We calculate the volume per atom of Ge2Pb5C3 (P3m1) with rev-vdW-DF2 in CP2K at several values of the pressure until it equals 22.750 Å³ within 0.090 Å³. Runs are possible only at 0, 1.5, 3 and 4.5 GPa.

The first run, at 1.5 GPa, gives 23.843 Å³. So far the value is too high, and pressure lowers the volume per atom. This points to 3 GPa, giving 23.241 Å³.

Drawing a straight line through the last two results gives roughly 4.2 GPa. The closest setting, 4.5 GPa, yields 22.727 Å³. This lies within the tolerance. Done after three runs.